The question addressed here is the pressure needed for the density of ScAlIn4N6 (P3m1) to reach 6.108 g/cm³ within 0.030 g/cm³. It is answered by PBEsol calculations run in the unnamed plane-wave code. Calculations are available only at 0, 5, 10, 15 and 20 GPa.

Beginning at 0 GPa, the calculation returns 5.909 g/cm³. So far the value is too low. It is known that pressure raises the density. The next run accordingly used 10 GPa and obtained 6.274 g/cm³. From a linear estimate through the last two points, the target lies at about 5.5 GPa. The next run therefore uses 5 GPa and gives 6.100 g/cm³. This lies within the tolerance, and the search ends after three runs.